## Identifying a candidate with the required transverse speed of sound among crystals that contain bismuth

The aim is to find which of 9 crystals that contain bismuth has a transverse speed of sound of 2.89 km/s, to within 0.04 km/s. The transverse speed of sound is calculated for one candidate at a time with LDA in SIESTA. The candidates and their mean nearest-neighbour distance, as obtained in earlier calculations, are tabulated below.

```
candidate             mean nearest-neighbour distance (Å)
CaMg2Bi2 (P-3m1)                                   2.9647
InBi (zinc blende)                                 2.8904
CsNa2Bi (Heusler)                                  3.4538
BiSbSe3 (C2/m)                                     2.7399
SrMg2Bi2 (P-3m1)                                   2.9993
BaMg2Bi2 (P-3m1)                                   3.0494
YNiBi (half-Heusler)                               2.7430
LiBiO3 (R-3c)                                      1.9331
BiO2 (C2/c)                                        2.1437
```

For crystals that contain bismuth, previous results indicate that the transverse speed of sound is mostly lower where the mean nearest-neighbour distance is larger, and the search makes use of this.

First to be calculated is SrMg2Bi2, with a transverse speed of sound of 2.08 km/s.

The value falls short of the target, so the next candidate should have a smaller mean nearest-neighbour distance. LiBiO3, at 1.9331 Å, gives 2.87 km/s.

That matches the target of 2.89 km/s to within tolerance, so this crystal is the one sought, found after two runs.